To find where the lattice parameter c of ZrTi6TaSi8 (Pmm2) comes to 8.4204 Å, within 0.0200 Å, we vary the pressure and calculate each setting with PBEsol in VASP 6.6.1. We can compute the crystal only at 0, 4, 8 and 12 GPa.

A first calculation at 0 GPa yields 8.5666 Å. The value so far is too high. Since pressure usually shortens the lattice parameters, the next run moves to 4 GPa, which gives 8.4242 Å. That meets the target of 8.4204 Å within the tolerance, so no further runs are needed.